Which of 8 films with (11-20) faces has an ionisation energy of 5.447 eV, within 0.070 eV? To find out, we calculate the ionisation energy for one candidate after another with PBEsol in VASP. From previous calculations we already know the mean nearest-neighbour distance of each candidate. These values are listed here.

| candidate | crystal structure | film | mean nearest-neighbour distance (Å) |
|---|---|---|---|
| Ga3In2As5(11-20) | R3m | 6.2 Å | 2.499 |
| MgHg2Te2S(11-20) | P3m1 | 4.5 Å | 2.575 |
| In2AsP(11-20) | P3m1 | 6.3 Å | 2.552 |
| Y2ScAlN4(11-20) | – | 8 Å, Al at the surface | 1.998 |
| RbAsF6(11-20) | R-3 | 11.4 Å | 1.908 |
| AlGaIn2O6(11-20) | R-3 | 5.3 Å | 1.911 |
| Pb5Se2S3(11-20) | R-3m | 8.5 Å | 2.765 |
| CdS(11-20) | wurtzite | 4.1 Å | 2.449 |

Earlier results for films with (11-20) faces show that those with a larger mean nearest-neighbour distance mostly have a lower ionisation energy, and this guides which candidate to try next.

For RbAsF6(11-20), the first candidate, the calculation yields 9.391 eV.

That is too high, so a crystal with a larger mean nearest-neighbour distance is next: Pb5Se2S3(11-20), whose mean nearest-neighbour distance is 2.765 Å. It gives 4.655 eV.

A linear estimate based on the last two results points to a mean nearest-neighbour distance of about 2.622 Å. Among the candidates still open, MgHg2Te2S(11-20) (2.575 Å) is nearest, giving 5.483 eV.

That matches the target of 5.447 eV closely enough, and this crystal is the one the search was after.